Data for crystals that contain manganese: locating a given formation energy

Calculations with PBE in GPAW are used to find, among 15 crystals that contain manganese, one whose formation energy is -0.42 eV/atom within 0.09 eV/atom. Candidates are taken one at a time. Values of the mean nearest-neighbour distance for all candidates, obtained in earlier calculations, are collected in the table below.

| candidate | mean nearest-neighbour distance (Å) |
|---|---|
| MnPdGe (P-62m) | 2.576 |
| LaMn2Ge2C (P4/mmm) | 2.295 |
| Mn3Ge (P6_3/mmc) | 2.520 |
| SrScMnFeO6 (R3) | 2.019 |
| MnCo2RuGe2 (P-3m1) | 2.475 |
| Mn6AlGaC2 (Fm-3m) | 2.064 |
| MnCoO2 (I4_1/amd) | 2.095 |
| MnFeCoPd (Amm2) | 2.526 |
| MnBe12 (I4/mmm) | 2.143 |
| ZrTiMn2O6 (R3) | 2.000 |
| Mn2BeSeS2 (P3m1) | 2.292 |
| MnFe2 (CdI2 type) | 2.430 |
| NaMn2InS4 (I-42m) | 2.451 |
| MnFeCo2 (P4/mmm) | 2.470 |
| MnP (NiAs type) | 2.355 |

The choice is guided by earlier results for crystals that contain manganese: within that group, those with a larger mean nearest-neighbour distance mostly show a higher formation energy.

The first calculation, for Mn2BeSeS2, yields -0.52 eV/atom. The result is below the target, which points to a crystal with a larger mean nearest-neighbour distance. LaMn2Ge2C, whose mean nearest-neighbour distance is 2.295 Å, gives -0.36 eV/atom. This crystal matches the target within the tolerance and is the one sought.